This search asks at which biaxial strain in the (0001) plane WMo2 (CdI2 type) reaches a mean nearest-neighbour distance of 2.70 Å, within 0.01 Å. LAMMPS with EAM supplies the values. Only the settings 0, +1.2, +2.4 and +3.6 % are available for a run, and the search stays within them.

Starting at 0 %, we find 2.73 Å. The search starts at the end of the available range, but the value there is too high. As a result, every remaining candidate lies on one side, and +2.4 % comes next. It yields 2.68 Å. A straight line through the last two runs reaches the target at about +1.4 %. The nearest available setting is +1.2 %, and it gives 2.71 Å. The result falls within the tolerance, which completes the search.